The volume per atom of TiNiPt2Si4 (Pm) depends on the biaxial strain in the (010) plane. We seek the setting that gives 14.766 Å³, within 0.006 Å³, using calculations with PET-OMat-S in UPET. The admissible settings for a run are 0, +0.8, +1.6 and +2.4 %. No other values can be treated.

Starting at 0 %, we obtain 14.731 Å³. As the value found so far is too low and stretching a crystal usually gives it more volume, the search continues with +1.6 %. The result at this setting is 14.813 Å³. From a linear estimate based on the last two runs, the target should be reached at about +0.68 %. The run at +0.8 %, the nearest possible setting, gives 14.767 Å³. This agrees with the target within the tolerance, and the search concludes.